The search covers 11 crystals of space group Pmc2_1 that contain silicon and looks for a formation energy of -0.7355 eV/atom, allowing 0.0090 eV/atom. Candidates are calculated singly with LDA, using VASP 6.6.1.

Earlier calculations already provide the volume per atom for every candidate, and these values are collected in the following table.

| candidate | volume per atom (Å³) |
|---|---|
| ZrPt2Si3 | 15.80 |
| NbPt2Si3 | 14.91 |
| NiPdSiGe | 13.57 |
| CoNi3Si2 | 10.30 |
| CoPdSi2 | 12.67 |
| CoNiSiGe | 12.00 |
| Ni2SiGe | 12.19 |
| TiCoNi2Si2 | 11.64 |
| TaPt2Si3 | 14.90 |
| PdIrSi2 | 14.20 |
| VPt2Si3 | 13.92 |

For crystals of space group Pmc2_1 that contain silicon, a larger volume per atom has mostly been found together with a lower formation energy in earlier results. The search uses this to decide which candidate to calculate next. The first calculation, for TiCoNi2Si2, yields -0.6698 eV/atom. Since the result lies above the target, a crystal with a larger volume per atom is taken next: CoPdSi2, at 12.67 Å³, which gives -0.6702 eV/atom. With the last result too high, VPt2Si3 is chosen next for its larger volume per atom of 13.92 Å³. Its calculation gives -0.6854 eV/atom. This is too high, so the next candidate should have a larger volume per atom. The choice is TaPt2Si3, whose volume per atom is 14.90 Å³, and it gives -0.6812 eV/atom. The result for TaPt2Si3 moved away from the target, against the rule of thumb, which shows that volume per atom is not all that matters. The search continues. With the last result too high, ZrPt2Si3 is chosen next for its larger volume per atom of 15.80 Å³. Its calculation gives -0.7388 eV/atom. The result matches the target of -0.7355 eV/atom within the tolerance, so the search stops with this crystal.